At which share of S replaced by Se does the mean nearest-neighbour distance of SnS2 (Fd-3m) reach 2.621 Å, within 0.005 Å? Calculations with PET-MAD-S 1.6 in UPET answer this. Only the values 0, 25, 50, 87.5 and 100 % can be sampled in the calculations.

A first run at 50 % yields 2.631 Å. This is too high. One run does not show which way to go, so a second run is made at 25 %. It gives 2.604 Å. The search stops here with no result within the tolerance. The neighbouring settings 25 % and 50 % bracket the target of 2.621 Å. The closer one is 50 %, at 2.631 Å. A linear estimate between them puts the target at about 41 %.